At which pressure the minimum optical phonon frequency of WMoS2O2 (P-6m2) reaches 38.5 cm⁻¹, within 0.7 cm⁻¹, is determined below by a series of PBE+D3(BJ) calculations in the unnamed plane-wave code. The available runs are restricted to the settings 0, 2, 4 and 6 GPa.

The search starts at 0 GPa, where the result is 24.6 cm⁻¹.

Because the initial run was made at the extreme setting and its value was too low, the search could continue in one direction only. At 4 GPa the value is 34.7 cm⁻¹.

Drawing a straight line through the two most recent results gives about 5.5 GPa for the target. The run at 6 GPa, the nearest available setting, gives 38.4 cm⁻¹.

This lies within the tolerance, and the search is complete after three runs.

The runs described above are listed below in the order in which they were performed.

\begin{tabular}{lr}
\hline
pressure (GPa) & min. optical phonon at Γ (cm⁻¹) \\
\hline
0 & 24.6 \\
4 & 34.7 \\
6 & 38.4 \\
\hline
\end{tabular}